The task: find the strain along [010] under uniaxial stress at which SrZrO3 (Pnma) has a band gap of 3.69 eV, to within 0.01 eV. Each run is a PBEsol calculation in VASP 6.6.1. The choice is limited to -1.5, -0.75, 0, +0.75 and +1.5 %, the only settings at which runs can be made.

The search begins at 0 %, which gives 3.73 eV. That is too high, and one run does not show which way to go, so we try +1.5 %. It gives 3.69 eV. This meets the target within the tolerance, and the search ends.